**Finding the pressure at which HfPbSO2 (Pmm2) reaches a chosen lattice parameter c**

The aim here is to find the pressure at which the lattice parameter c of HfPbSO2 (Pmm2) reaches 4.108 Å, within 0.006 Å. This is done with calculations using PBE in CP2K 2026.2. No settings other than 0, 4, 8 and 12 GPa can be used in the calculations.

The search starts at 0 GPa, where the result is 4.122 Å.

At this stage the value is too high. Since pressure usually shortens the lattice parameters, the search moved to 4 GPa, and the calculation there gave 4.090 Å.

The target of 4.108 Å lies between the results for 0 GPa and 4 GPa, which are neighbouring settings, but neither result is within the tolerance. The closest is 0 GPa, with 4.122 Å. A straight line between the two results reaches the target at about 1.8 GPa.